## Selecting one of the crystals that contain gallium by its minimum direct gap

Calculations with HSE06 in VASP 6.6.1 were made one candidate at a time to find which of 10 crystals that contain gallium had a minimum direct gap of 1.8 eV, with a tolerance of 0.2 eV. For each candidate, the formation energy was available from previous calculations, as the table shows.

```
candidate           formation energy (eV/atom)
Ga2CdSiAs4 (I-42m)                      -0.330
GaCuSe2 (R-3m)                          -0.382
Ba2GaIn3O8 (P3)                         -1.937
GaHO2 (Pnma)                            -1.660
GaInN2 (R-3m)                            0.121
Li2AlGaSe4 (I-4)                        -1.149
Ga3InSb4 (P-43m)                        -0.231
GaSiO3 (P-31m)                          -2.406
Ga2CuAgO4 (P-6m2)                       -1.390
Al4GaAs3N2 (I-4m2)                      -0.518
```

Earlier results for crystals that contain gallium had shown that those with a higher formation energy mostly had a smaller minimum direct gap, and this guided the choice.

A first calculation, for Li2AlGaSe4, gave a minimum direct gap of 3.6 eV. As the value was above the target, Ga3InSb4 was calculated next, having a higher formation energy, -0.231 eV/atom. It gave 0.4 eV. A straight line through the two most recent results met the target at a formation energy of about -0.633 eV/atom. Since Al4GaAs3N2 came nearest with -0.518 eV/atom, it was taken next and gave 1.9 eV. This crystal was therefore the one sought, and the search ended after three runs.